## Search for a specified mean nearest-neighbour distance among crystals that contain titanium

The objective is to find, among 13 crystals that contain titanium, a crystal whose mean nearest-neighbour distance is 2.415 Å within 0.020 Å. Each candidate is calculated separately with rev-vdW-DF2 in VASP 6.6.1.

The mean atomic mass of each candidate is already known and is listed below.

```
candidate          mean atomic mass (u)
TiPdTe4 (P-3m1)                  110.78
Ti2Sn2SeS7 (P3m1)                 53.05
Ti2W2TeSe7 (P3m1)                 95.32
TiPtTe4 (P2/m)                   125.56
TiC (rock salt)                   29.94
TiWMo2S8 (P-6m2)                  56.67
TiPt2S6 (P-31m)                   70.04
ZrTi2Pb3O9 (P4mm)                 63.50
HfTiSi2S8 (I-4m2)                 44.92
Ti2TeSeS2 (P3m1)                  61.07
TiWTe2S2 (P-6m2)                  91.84
TiTe3 (P2_1/m)                   107.67
ZrTiCl6 (P-31m)                   43.97
```

Among crystals that contain titanium, a higher mean atomic mass has in earlier results mostly gone with a larger mean nearest-neighbour distance. The choice of candidates is guided accordingly. The initial candidate is Ti2TeSeS2, which gives 2.515 Å. Since the result exceeds the target, the next candidate should have a lower mean atomic mass. This is HfTiSi2S8 (44.92 u), which gives 2.199 Å. The linear estimate based on the last two results corresponds to a mean atomic mass of approximately 55.96 u. The next candidate is therefore TiWMo2S8, with 56.67 u, which gives 2.415 Å. This is the crystal that was sought, and the search ends.